The lattice parameter c of LaCu5 (P6/mmm) as the share of Cu replaced by Pt is varied

Using r2SCAN in VASP, we searched for the share of Cu replaced by Pt at which LaCu5 (P6/mmm) has a lattice parameter c of 4.340 Å, within 0.020 Å. Only 0, 40, 60, 80 and 100 % are available as settings for the runs.

The first run, at 100 %, gives 4.406 Å. The result of the first run was too high. That run used a setting at the end of the range, so only one side was left to search. With 80 %, the value was 4.397 Å. The target was not yet reached, so we went on to 60 %. It gives 4.336 Å. The search stops here, since the result matches 4.340 Å within the tolerance. The exact value of 4.340 Å corresponds to about 61.3 %, interpolated between the runs.

Each run from the steps above is given in the table below, in the order performed.

```
share replaced (%),c (Å)
100,4.406
80,4.397
60,4.336
```